Calculations with VASP at the G0W0@PBEsol level were carried out candidate by candidate to find which of 9 crystals of three elements has a band gap of 3.571 eV within 0.200 eV. Prior to these calculations, all structures were relaxed with r2SCAN.

The following table lists the mean atomic mass, already known, for each of the candidates.

```
candidate         structure  mean atomic mass (u)
CaTiO3     cubic perovskite                  27.2
LaNbS4               I4_1/a                  60.0
KNO3                    R3m                  20.2
WMoN2                 P-6m2                  77.0
LiTaO3                  R3c                  47.2
LaAlO3                 Imma                  42.8
Na3LiH4               Pm-3m                  10.0
NaPF6                 Fm-3m                  21.0
CsPbBr3    cubic perovskite                 116.0
```

Among crystals of three elements, a higher mean atomic mass has mostly gone with a smaller band gap in earlier results, and the choice of candidates is guided by this.

For the first candidate, Na3LiH4, the calculation gives 5.570 eV.

Being too high, this led us to a candidate with a higher mean atomic mass, namely CaTiO3 (27.2 u), for which the calculation gives 3.486 eV.

Since this lies within the tolerance, this crystal is the one that was looked for, and two runs were needed in all.